We are looking for a crystal with a Debye temperature of 420 K, give or take 20 K, among 11 crystals of three elements. Each candidate is calculated in turn with PBEsol, using VASP. For each candidate, the volume per atom from previous calculations is listed below.

| candidate | volume per atom (Å³) |
|---|---|
| MgZnO2 (R-3m) | 9.5 |
| Al5RhMo2 (P4/mmm) | 14.7 |
| SrPd2Si2 (I4/mmm) | 18.1 |
| Hg4Te3S (Pmm2) | 32.1 |
| TiNbAl6 (C2/m) | 15.6 |
| InCuTe2 (I-42d) | 29.6 |
| Y3AlP4 (Pm-3m) | 21.0 |
| ZrHfO4 (I-4m2) | 14.0 |
| LiPN2 (I-42d) | 9.3 |
| Ca3ZnSe4 (Pm-3m) | 23.9 |
| Ga2RhRu (Heusler) | 13.4 |

Among crystals of three elements, a larger volume per atom has mostly gone with a lower Debye temperature in earlier results. The search uses this as a guide.

The calculation for InCuTe2, the first candidate, gives 199 K. Since that is too low, Y3AlP4 is run next for its smaller volume per atom (21.0 Å³). It gives 429 K. This crystal meets the target of 420 K, so no further candidates need checking.